Which share of Ga replaced by Al gives GaInN2 (P3m1) a band gap of 0.367 eV? We accept any result within 0.030 eV. To find out, we run PBE+D3(BJ) calculations in GPAW. The structures used here were not relaxed with the same method. They were relaxed beforehand with PBEsol. Keep in mind that only a few settings are available. They are 0, 33.3, 66.7 and 100 %.

The first run is at 33.3 %. It gives 0.614 eV. This value is too high. One run does not tell us which way to go. So we make a second run at 0 %, which gives 0.372 eV. The result is close enough to the target of 0.367 eV. We can stop the search now.